# Dependence of the lattice parameter a of NiCu (R-3m) on pressure

For NiCu (R-3m), the pressure was sought at which the lattice parameter a equals 2.4488 Å to within 0.0010 Å, using the unnamed code with r2SCAN+rVV10. Runs can be carried out at 0, 2, 4 and 6 GPa and at no other settings.

Starting at 6 GPa gave 2.4462 Å.

Because pressure usually shortens the lattice parameters, a result that is too low indicates on which side the next setting lies. 4 GPa was therefore run, giving 2.4533 Å.

No setting meets the target. The target of 2.4488 Å lies between the results for the neighbouring settings 4 GPa and 6 GPa, but neither is within the tolerance. The closest result, 2.4462 Å, was obtained with 6 GPa. Linear interpolation between the two results reaches the target at about 5.3 GPa.